# The uniaxial stress of Ba2ZrO4 (I4/mmm) as a function of strain along [110] under uniaxial stress

The aim is to determine at which strain along [110] under uniaxial stress the uniaxial stress of Ba2ZrO4 (I4/mmm) reaches 2.73 GPa, within 0.50 GPa. This is addressed with calculations at the rigid-ion Morse level in LAMMPS. Calculations are available only at -3, -1.5, +1.5 and +3 %.

At -3 %, the starting point, the calculation gives -5.48 GPa. So far the result is too low. It is known that more stretching needs more tensile stress. The search therefore moves to -1.5 %, and the result there is -2.65 GPa. A linear estimate from the last two runs places the target at about +1.4 %. The run is made at +1.5 %, the nearest available setting, and gives 2.47 GPa. The value is thus close enough to the target of 2.73 GPa, and the search concludes.

All runs are listed in the following table in the order of their execution.

| strain (%) | uniaxial stress (GPa) |
|---|---|
| -3 | -5.48 |
| -1.5 | -2.65 |
| 1.5 | 2.47 |